Dependence of the in-plane stress of Y3ZnTlP4 (P-43m) on the biaxial strain in the (001) plane

The question here is which biaxial strain in the (001) plane gives Y3ZnTlP4 (P-43m) an in-plane stress of 0.506 GPa, within 0.100 GPa. It is answered by a series of PBE calculations in the unnamed code. Calculations are available only at the settings -1.6, -0.8, +0.8 and +1.6 %.

The initial run is made at −0.8 % and gives −0.484 GPa.
At this stage the value was too low. It is known that more stretching needs more tensile stress. The search therefore turned to +0.8 %, and the result was 0.477 GPa.
That result is within the tolerance, and the search is complete after two runs.